# Which of the films that contain zinc has the desired band gap?

Calculations with LDA in VASP are used to identify which of 11 films that contain zinc reaches a band gap of 1.010 eV, within 0.080 eV, by taking the candidates one at a time. Before the search begins, it helps to recall the mean nearest-neighbour distance of each candidate, which earlier calculations have already provided. These values are given in the following table.

\begin{tabular}{lrrr}
\hline
candidate & crystal structure & film & mean nearest-neighbour distance (Å) \\
\hline
ZnS(11-20) & R3m & 5.6 Å & 2.24 \\
MgZn2O3(11-20) & P3m1 & 9.6 Å & 1.90 \\
Li3Zn5Ag2(001) & – & 7 Å, Ag at the surface & 2.57 \\
Zr4ZnPt(100) & C2/m & 21.4 Å & 2.80 \\
Zn3Al8Tl4Pt3(100) & – & 9 Å, Tl at the surface & 2.55 \\
Zn5TeSe4(11-20) & R3m & 6.0 Å & 2.39 \\
MgZnO2(11-20) & R-3m & 7.4 Å & 2.02 \\
Mg4ZnO5(001) & Immm & 14.8 Å & 2.04 \\
ZnSnP2(110) & I-42d & 3.9 Å & 2.33 \\
LiZnSb(11-20) & P6\_3mc & 4.3 Å & 2.58 \\
ZnGaNiBi(11-20) & P3m1 & 8.1 Å & 2.42 \\
\hline
\end{tabular}

In earlier results for films that contain zinc, a larger mean nearest-neighbour distance has mostly been accompanied by a smaller band gap. We use this trend to decide which of the candidates to examine. For the first candidate, Zn3Al8Tl4Pt3(100), the band gap is found to be 0.000 eV. The result falls short of the target. We therefore choose ZnS(11-20), with its smaller mean nearest-neighbour distance of 2.24 Å, and the calculation gives 2.656 eV. If the last two results are joined by a straight line, the target falls at a mean nearest-neighbour distance of about 2.43 Å. The nearest candidate still available is ZnGaNiBi(11-20), at 2.42 Å, with a result of 0.000 eV. The linear estimate based on the two most recent results is a mean nearest-neighbour distance of about 2.35 Å. ZnSnP2(110) comes closest among the remaining crystals, at 2.33 Å, and gives 1.040 eV. Because this result meets the target of 1.010 eV within the tolerance, this crystal is the one the search was after.